# Finding the biaxial strain in the (10-10) plane that gives SiGe (P-6m2) a chosen volume per atom

This section searches for the biaxial strain in the (10-10) plane that brings the volume per atom of SiGe (P-6m2) to 20.71 Å³, to within 0.07 Å³, using PBEsol calculations in Quantum ESPRESSO 7.5. Only the settings -3.6, -2.4, -1.2 and 0 % are available for runs.

A first run is made at 0 %. It gives 21.24 Å³. Here the value is too high, and stretching a crystal usually gives it more volume. This points to -1.2 % as the next setting, which yields 20.85 Å³. The result approached the target but fell short, so the search continues at -2.4 %, which gives 20.48 Å³. Between -2.4 % and -1.2 %, two neighbouring settings, the result passes the target of 20.71 Å³, yet neither run lands within the tolerance. The best available setting is -1.2 %, which gives 20.85 Å³. Joining the two results with a straight line suggests about -1.7 %.